Determination of the strain along [11-20] under uniaxial stress that gives ScAlMgO4 (R3m) a prescribed band gap

The question considered here is at which strain along [11-20] under uniaxial stress the band gap of ScAlMgO4 (R3m) reaches 4.165 eV, to within 0.005 eV. It is answered by calculations with PBE in CP2K 2026.2. It should be understood that results can be obtained solely at -1.6, -0.8, 0, +0.8 and +1.6 %.

A first calculation at 0 % yields 4.154 eV.

Being too low, this value calls for a second run, since the direction of change cannot be inferred from one result. At +1.6 % the value is 4.096 eV.

Since the result departed further from the target, the setting is moved the other way, to -0.8 %, which yields 4.179 eV.

The target of 4.165 eV lies between the results for the neighbouring settings -0.8 % and 0 %, but neither result is within the tolerance. The closer of the two is 0 %, with 4.154 eV. A straight line between the two results reaches the target at about -0.35 %.